Calculations with PET-OMat-S in UPET serve to establish the share of Fe replaced by Al at which FeCo (CsCl type) attains a Young's modulus of 228 GPa, within 2 GPa. The available runs are restricted to the settings 0, 25, 50, 75 and 100 %.

The search starts at 0 %, where the result is 206 GPa. Because the initial run was made at the extreme setting and its value was too low, the search could continue in one direction only. At 50 % the value is 251 GPa. The last two results, joined by a straight line, reach the target at roughly 24 %. At 25 %, the nearest available setting, the result is 227 GPa. The result agrees with the target of 228 GPa within the tolerance, so no further run is needed.